Tuning GaAlP2 (P3m1) to a set in-plane stress through the biaxial strain in the (11-20) plane

For GaAlP2 (P3m1), the biaxial strain in the (11-20) plane is changed until the in-plane stress comes to 3.646 GPa, within 0.400 GPa. Method: SevenNet-l3i5. Program: SevenNet 0.13.0. Runs are available only at -2.4, -1.2, +1.2 and +2.4 %.

The first run is at −1.2 %. It gives −1.927 GPa. Current value: too low. It is known that more stretching needs more tensile stress. That points to +2.4 %, which gives 3.667 GPa. This meets the target of 3.646 GPa. No further runs.